The aim is to find the biaxial strain in the (0001) plane at which LuYAl2O6 (P-3m1) has a maximum zone-centre phonon frequency without LO shift of 819.5 cm⁻¹ within 3.0 cm⁻¹, using PBEsol calculations in VASP. Runs are available only at -3.6, -2.4, -1.2 and 0 %.

A first calculation at −3.6 % yields 800.5 cm⁻¹. The first result, obtained at the outermost setting, is under the target. All remaining settings therefore lie in one direction, and the next run, with −1.2 %, gives 827.5 cm⁻¹. A straight line through the last two runs reaches the target at about −1.9 %. The nearest available setting, −2.4 %, gives 813.6 cm⁻¹. The target of 819.5 cm⁻¹ lies between the results for the neighbouring settings −2.4 % and −1.2 %, but neither is within the tolerance. The closest is −2.4 %, with 813.6 cm⁻¹. A straight line between the two results reaches the target at about −1.9 %.